# Search for the strain along [11-20] under uniaxial stress at which K4ZnAsP (R3m) reaches a set volume per atom

The question is at which strain along [11-20] under uniaxial stress the volume per atom of K4ZnAsP (R3m) reaches 34.156 Å³, within 0.050 Å³. I answer it with PBEsol calculations in VASP. I can run the calculations only at the following settings: -1.5, 0, +1.5 and +3 %.

I begin with a run at 0 % and obtain 34.458 Å³.

The last run left the value too high. Given that stretching a crystal usually gives it more volume, the next setting should be -1.5 %. With it I get 34.169 Å³.

That meets the target of 34.156 Å³ within the tolerance, and the search ends after two runs.